## Tuning the mean nearest-neighbour distance of InCuO2 (R-3m) through the share of In replaced by Sc

Calculations with the unnamed plane-wave code, using r2SCAN, are employed to determine the share of In replaced by Sc at which the mean nearest-neighbour distance of InCuO2 (R-3m) equals 1.9033 Å to within 0.0010 Å. Calculations are, however, available only at 0, 33.3, 66.7 and 100 %, so the answer must be drawn from these settings alone.

A first calculation at 100 % produces 1.8955 Å.

At the extreme setting tried first, the value came out too low. This leaves only the settings on one side of it, and of these 66.7 % is the next to be tried, yielding 1.9032 Å. As this is within the tolerance of the target, the search is complete, having required two runs in all.